### The mean nearest-neighbour distance of crystals that contain titanium: a search for a target value

Among 11 crystals that contain titanium, we look for a mean nearest-neighbour distance of 2.071 Å. Anything within 0.030 Å will do. The mean nearest-neighbour distance comes from revTPSS calculations in VASP 6.6.1, done for one candidate after another.

The table below lists the mean atomic mass of each candidate. These values are already known.

| candidate | mean atomic mass (u) |
|---|---|
| TiGe2O6 (C222) | 32.1 |
| Ti2PI (P-6m2) | 63.4 |
| TiRh (P4/mmm) | 75.4 |
| TiSiO4 (Pmmm) | 23.3 |
| TiTaSiC (R3m) | 67.2 |
| Ti2TaSi4Ge2 (C222) | 59.4 |
| TiTaAl9W (Fmm2) | 54.6 |
| Mg2ZrTiO6 (P4/mmm) | 28.4 |
| TiCo (CsCl type) | 53.4 |
| Ti2NbSi4Ge2 (C222) | 49.6 |
| TiN (rock salt) | 30.9 |

Among crystals that contain titanium, a higher mean atomic mass mostly goes with a larger mean nearest-neighbour distance. This guides our choice. First up: TiN. We get a mean nearest-neighbour distance of 2.120 Å. Above the target, so the next candidate should have a lower mean atomic mass. Mg2ZrTiO6, at 28.4 u, gives 2.088 Å. That is our crystal. In total we made two runs.